# Data on Nb3Ru4Mo (Pmmm): pressure and the resulting lattice parameter c

The aim is to find the pressure at which the lattice parameter c of Nb3Ru4Mo (Pmmm) reaches 6.891 Å, to within 0.006 Å. The lattice parameter c is calculated with PBEsol in VASP. Calculations are available only at the following settings: 0, 5, 10 and 20 GPa.

The first setting tried is 0 GPa, and the value there is 6.962 Å.

Because pressure usually shortens the lattice parameters, a value that is too high points the search towards 5 GPa, where the result is 6.932 Å.

A linear estimate from the last two runs puts the target at about 11.8 GPa. The closest setting available is 10 GPa, and it gives 6.912 Å.

A linear estimate based on the last two runs gives about 15.2 GPa. Taking the nearest available setting, 20 GPa, the result is 6.880 Å.

Neither 10 GPa nor 20 GPa, which are neighbouring settings, gives a result within the tolerance, although the target of 6.891 Å lies between their values. The better of the pair is 20 GPa, giving 6.880 Å. Interpolating linearly, the target would be met at about 16.6 GPa.